My aim was to find the strain along [11-20] under uniaxial stress for which the transverse strain of ScAlMgO4 (R3m) comes to −0.51 % with an accuracy of 0.05 %. I did this with SevenNet-l3i5 in SevenNet 0.13.0. Runs were possible only at -1.6, -0.8, +0.8 and +1.6 %, so I had to choose from these values.

I began with a run at −1.6 %, which gave 0.51 %. Because a crystal that is stretched in one direction usually shrinks across it, and my value was too high, I tried +0.8 % next and obtained −0.26 %. Using the last two runs for a linear estimate, I expected the target at roughly +1.58 %. At +1.6 %, the closest setting I had, the result was −0.52 %. Since this lies within the tolerance, I took it as the final result and stopped.